This search aims to find which of 9 crystals that contain calcium reaches an elastic constant C12 of 42 GPa, to within 3 GPa. The calculations use MACE-MPA-0 in MACE 0.3.16, one crystal after another.

Earlier calculations already provide the mean nearest-neighbour distance of each candidate, listed in the table below.

| candidate | structure | mean nearest-neighbour distance (Å) |
|---|---|---|
| Ca4BiAsO | I4mm | 2.627 |
| Ca2LiReO6 | Fm-3m | 2.067 |
| Ca2ZrHfO6 | P4/mmm | 2.228 |
| Ca2ZnCl2O2 | I4/mmm | 2.350 |
| Ca2LiGa | Heusler | 3.239 |
| BaCa2PbSe | P4/mmm | 3.082 |
| Ca3GaO | Pm-3m | 2.603 |
| CaTiO3 | cubic perovskite | 2.105 |
| Ca4BiSbO | I4mm | 2.730 |

Among crystals that contain calcium, the mean nearest-neighbour distance and the elastic constant C12 tend to move in opposite directions in earlier results, so a larger mean nearest-neighbour distance points to a lower elastic constant C12. This helps decide where to look.

1. To start with, Ca4BiSbO is calculated and gives 26 GPa.
2. That is too low, so the next candidate should have a smaller mean nearest-neighbour distance: Ca3GaO, with 2.603 Å. It gives 41 GPa.

This result is close enough to the target of 42 GPa, which makes this crystal the one sought.